## Finding the biaxial strain in its plane that gives GaTe (single layer) a wanted minimum direct gap

Question: at what biaxial strain in its plane is the minimum direct gap of GaTe (single layer) equal to 2.0 eV, within 0.1 eV? Method: HSE06 calculations with VASP 6.6.1. The structures used here come from an earlier relaxation with PBEsol, a different method. Only the settings 0, +0.75, +1.5 and +3 % are available for runs.

A first run at 0 % gives 2.8 eV. The first result, taken at an end of the range, was too high. That leaves settings on one side only, so we go on with +0.75 %, which yields 2.6 eV.

From the last two runs, a linear estimate puts the target at about +3.00 %. At +3 %, the nearest available setting, the result is 2.1 eV. This meets the target within the tolerance, and the search ends.